A survey of crystals that contain indium for a chosen band gap

To find which of 11 crystals that contain indium reaches a band gap of 0.716 eV within 0.080 eV, the candidates are calculated one after another with the unnamed code at the HISS+SOC level. All crystals were first relaxed at the r2SCAN level, and these structures were then used throughout.

The following table records the mean atomic mass, already known for every candidate.

```
candidate   structure  mean atomic mass (u)
GaIn3As4         Pmm2                  89.2
ScInPdPt        F-43m                 115.3
Ga3In2N5        I-4m2                  50.9
AlGa3InAs5        R3m                  72.6
Ga3In2Sb5       I-4m2                 104.8
InAu6Sb          Pmm2                 177.3
In6Rh          P4/mmm                 113.1
GaIn3P4          Pmm2                  67.3
In6Pt          P4/mmm                 126.3
In2AsP           P3m1                  83.9
La2GaIn        P4/mmm                 115.6
```

Since earlier results for crystals that contain indium show that those with a higher mean atomic mass mostly have a smaller band gap, the mean atomic mass of each candidate offered a guide to where its band gap would lie.

1. Beginning with GaIn3P4, one obtains a band gap of 1.916 eV.
2. Too high a result leads next to La2GaIn, whose mean atomic mass of 115.6 u is higher, and the calculation gives 0.000 eV.
3. Joining the last two results by a straight line suggests a mean atomic mass near 97.6 u. The nearest remaining candidate is Ga3In2Sb5, with 104.8 u, for which the result is 0.450 eV.
4. On a linear estimate from the two latest results, the target corresponds to a mean atomic mass of roughly 98.4 u, so GaIn3As4 (89.2 u), the closest of those left, is calculated next and yields 0.687 eV.

The crystal thus satisfies the requirement, and the search concluded after four runs.